Tuning the mean nearest-neighbour distance of ZrN (rock salt) through the biaxial strain in the (001) plane

This study searches for the biaxial strain in the (001) plane that brings the mean nearest-neighbour distance of ZrN (rock salt) to 2.2662 Å, to within 0.0010 Å, using PET-OMAD-S calculations in UPET 0.3.1. Only the settings 0, +1.2, +2.4 and +3.6 % were available for the runs.

We start at 0 %, where the calculation yields 2.2753 Å. The opening run sat at one end of the available settings, and the value it produced was too high. The remaining candidates all lie on one side, so +1.2 % comes next. Its result is 2.2664 Å. This is within the tolerance of the target, so the search ends here.